# Search over share of Ca replaced by Pb for a chosen mean nearest-neighbour distance of CaF2 (fluorite)

This section looks for the share of Ca replaced by Pb that gives CaF2 (fluorite) a mean nearest-neighbour distance of 2.3533 Å, within 0.0100 Å. All runs use r2SCAN in the unnamed code. Calculations are available only at 0, 25, 50, 75 and 100 %.

A first calculation at 50 % yields 2.4206 Å. The value so far is above the target. The direction of change is not yet known. A second run at 25 % gives 2.3933 Å. The last step brought the value closer but not close enough. The search continues to 0 %. The result is 2.3553 Å. The target of 2.3533 Å is reached within the tolerance. The search ends after three runs.

The runs described above are listed below in the order in which they were made.

```
share replaced (%),mean nearest-neighbour distance (Å)
50,2.4206
25,2.3933
0,2.3553
```